Among 13 crystals of space group Fd-3m, the aim is to find a crystal with a minimum direct gap of 3.014 eV, within 0.090 eV. The calculations use PBEsol in CP2K 2026.2 and treat one candidate at a time. The table below gives the known mean atomic mass of each candidate.

```
candidate,mean atomic mass (u)
GeO2,34.88
Y2Ti2O7,35.05
SiO2,20.03
SnO2,50.24
Ti2Sb2O7,41.02
SnS2,60.94
Ir2Pb2O7,82.80
TiO2,26.62
Sc2Ti2O7,27.06
CsGaO2,58.66
La2Ti2O7,44.14
Sc2Zr2O7,34.94
Ge3N4,39.13
```

Since earlier results for crystals of space group Fd-3m show that those with a higher mean atomic mass mostly have a smaller minimum direct gap, the mean atomic mass of each candidate offered a guide to where its minimum direct gap would lie. The first candidate is Sc2Ti2O7, and its minimum direct gap comes out as 2.261 eV. This is too low, so a crystal with a lower mean atomic mass is next: SiO2, whose mean atomic mass is 20.03 u. It gives 6.572 eV. A straight line through the last two results puts the target at a mean atomic mass of about 25.83 u. Of the candidates left, TiO2 comes nearest (26.62 u), and it gives 3.223 eV. The search stops without a match. Based on the values obtained so far, a suitable crystal would need a mean atomic mass from 26.62 u to 27.06 u, and no remaining candidate has one in that range. Of the crystals computed, TiO2 came nearest, with 3.223 eV.